It is to be determined at which pressure a volume per atom of 11.8 Å³ ± 0.1 Å³ is obtained for Cr2MoO9 (P4/mmm). PBEsol calculations are run in VASP 6.6.1 for this. The runs are restricted to 0, 2.5, 5 and 10 GPa.

A first run at 0 GPa gives 12.3 Å³. Because pressure lowers the volume per atom, a value that is too high indicates on which side the next setting should lie. The setting 5 GPa was taken and yielded 12.0 Å³. The last two runs are joined by a straight line, which meets the target at about 8.3 GPa. The nearest setting, 10 GPa, gives 11.7 Å³. Since the tolerance is satisfied, the search stops at this point, after three runs.